### Matching a target formation energy within crystals that contain carbon

Which of 11 crystals that contain carbon has a formation energy of -1.12 eV/atom, within 0.06 eV/atom? Formation energy is calculated one candidate at a time with PBE in GPAW. Each candidate already has a calculated volume per atom, listed below.

| candidate | volume per atom (Å³) |
|---|---|
| Ta2CO (P-6m2) | 11.4 |
| Si4GeSn2C5 (P3m1) | 14.0 |
| Si2Ge3Sn2C (Fmm2) | 21.8 |
| HfSi4GeC6 (P3m1) | 11.7 |
| Si4GeC5 (R3m) | 10.9 |
| W2C (P-31m) | 12.6 |
| Ti3Al2WC2 (P3m1) | 13.7 |
| Ti4P2C (P-62m) | 13.7 |
| LaRe2SiC (Cmcm) | 16.6 |
| HfSiSnC (Pmm2) | 18.5 |
| HfNb5C5 (Cm) | 12.4 |

Among crystals that contain carbon, a larger volume per atom has mostly gone with a higher formation energy in earlier results. The choice follows this.

Beginning with Si2Ge3Sn2C, the result is 0.26 eV/atom. This is too high, so a crystal with a smaller volume per atom is taken next: Ti3Al2WC2, whose volume per atom is 13.7 Å³. It gives -0.62 eV/atom. The result is too high, so Ta2CO follows, its volume per atom smaller at 11.4 Å³. Result -1.12 eV/atom. That meets the target. The search ends with this crystal after three runs.